This section identifies a crystal among 10 crystals of space group I4mm whose density of states near the Fermi level equals 0.122 states/eV per atom within 0.007 states/eV per atom. Each candidate is calculated in turn with LDA in GPAW. The following table collects the mean nearest-neighbour distance of each candidate as obtained in earlier calculations.

| candidate | mean nearest-neighbour distance (Å) |
|---|---|
| TiNiCu | 2.492 |
| LuNiPtSi2 | 2.428 |
| LaIrGe3 | 2.561 |
| BaVZnO4 | 1.994 |
| TaNbWC3 | 2.167 |
| TaNbCrC3 | 2.080 |
| LaRhGe3 | 2.551 |
| MoSiGe | 2.600 |
| Cu2AuPdSn2 | 2.624 |
| TaNbMoC3 | 2.166 |

The choice of candidates follows a trend seen in earlier results for crystals of space group I4mm. In these, a larger mean nearest-neighbour distance usually comes with a lower density of states near the Fermi level.

1. TaNbWC3 comes first, with a calculated density of states near the Fermi level of 0.378 states/eV per atom.
2. A larger mean nearest-neighbour distance should lower the result, so we calculate MoSiGe, with 2.600 Å, and find 0.126 states/eV per atom.

This crystal is therefore the one we look for, and the search ends.